Selection among crystals that contain sulfur by elastic constant C33

Among 12 crystals that contain sulfur, which one has an elastic constant C33 of 105.1 GPa, to within 2.0 GPa? Candidates are calculated one after the other with Stillinger-Weber in LAMMPS.

The following table gives the mean nearest-neighbour distance of each candidate, taken from previous calculations.

| candidate | structure | mean nearest-neighbour distance (Å) |
|---|---|---|
| Cd8Te3Se4S | R3m | 2.630 |
| Hg5Te2Se2S | R3m | 2.648 |
| Zn3CdHgS5 | R3m | 2.382 |
| ZnS | wurtzite | 2.341 |
| Cd4Se3S | P3m1 | 2.581 |
| Cd2TeS | P3m1 | 2.599 |
| Cd2TeS | I-42d | 2.613 |
| Zn3Cd3Te5S | P3m1 | 2.632 |
| Cd6TeSe2S3 | P3m1 | 2.570 |
| ZnCd2Se2S | I-4m2 | 2.504 |
| Zn7Se2S5 | I-4m2 | 2.368 |
| ZnCd2HgS4 | P3m1 | 2.452 |

In earlier results for crystals that contain sulfur, those with a larger mean nearest-neighbour distance have mostly shown a lower elastic constant C33. The search makes use of this relation when selecting candidates.

The first candidate is ZnCd2HgS4, whose elastic constant C33 comes out as 127.5 GPa. This is too high, so a crystal with a larger mean nearest-neighbour distance is chosen next: Cd2TeS (P3m1), with a mean nearest-neighbour distance of 2.599 Å. It gives 94.6 GPa. From the last two results, a linear estimate indicates a mean nearest-neighbour distance of approximately 2.552 Å. The next candidate is therefore Cd6TeSe2S3 (2.570 Å), with the result 105.5 GPa. With this result the search is complete after three runs. The crystal matches 105.1 GPa within the tolerance.